At which strain along [11-20] under uniaxial stress does the volume per atom of AlIn2N3 (P-3m1) reach 11.119 Å³, within 0.010 Å³? We answer this with PBEsol calculations in VASP. The available runs cover -2.4, -1.2, 0, +1.2 and +2.4 %, and no other settings.

Our first run is at 0 %. The result is 11.145 Å³. So far the value is too high. Since stretching a crystal usually gives it more volume, the next run uses -2.4 %, which gives 11.027 Å³. With the target bracketed by -2.4 % and 0 %, the next setting is -1.2 %. It gives 11.084 Å³. So -1.2 % and 0 % bracket the target of 11.119 Å³, yet neither result is close enough. The nearer one is 0 %, giving 11.145 Å³. If we draw a straight line between the two results, it reaches the target at roughly -0.5 %.